Using PBE+D3(BJ) in the unnamed plane-wave code, we determine the biaxial strain in the (100) plane at which WMo3Se3S5 (Cm) attains an in-plane stress of -1.806 GPa, to within 0.400 GPa. We compute this quantity only at -1.5, -0.75, +0.75 and +1.5 %.

Starting at +0.75 %, we obtain a value of 1.904 GPa. The value so far is too high. Since more stretching needs more tensile stress, the next run uses -1.5 %, which gives -4.136 GPa. The straight line through the two most recent points crosses the target at roughly -0.63 %. Running at -0.75 %, as close as the settings allow, gives -2.010 GPa. The result meets the tolerance, and no further runs are needed.